# Comparing crystals of space group Pmc2_1 against a target minimum direct gap

Which of 8 crystals of space group Pmc2_1 has a minimum direct gap of 6.1 eV, within 0.1 eV? The minimum direct gap is calculated for one candidate at a time, with HSE06 in VASP. All geometries had been relaxed with r2SCAN prior to the calculations reported here. The table below lists the mean atomic mass of each candidate, which is already known.

```
candidate  mean atomic mass (u)
HfTiO4                     48.4
TiSiC2                     25.0
GaBPN                      31.4
ZnGaNO                     41.3
GaInAsN                    68.4
ZnAlNO                     30.6
AlBN2                      16.5
GaInAsP                    72.6
```

For crystals of space group Pmc2_1, earlier results suggest that the mean atomic mass and the minimum direct gap tend to move in opposite directions. Candidates with a higher mean atomic mass are therefore expected to have a smaller minimum direct gap.

We start with ZnGaNO, which gives 2.6 eV.

The value falls short of the target, so the next choice is AlBN2, whose mean atomic mass is lower at 16.5 u. Its result is 6.1 eV.

The search is complete. The 6.1 eV found for AlBN2 lies within the tolerance.